Goal: find the strain along [1-100] under uniaxial stress at which the density of Bi4As2Se3 (P-3m1) reaches 8.034 g/cm³, within 0.004 g/cm³. We run rev-vdW-DF2 calculations in VASP. The only settings we can calculate are -1.5, -0.75, 0, +0.75 and +1.5 %.

The run at 0 % gives 8.011 g/cm³.

The value so far is too low. Since stretching a crystal usually lowers its density, the next run moves to -0.75 %, which gives 8.033 g/cm³. The result falls within the tolerance, and the search ends.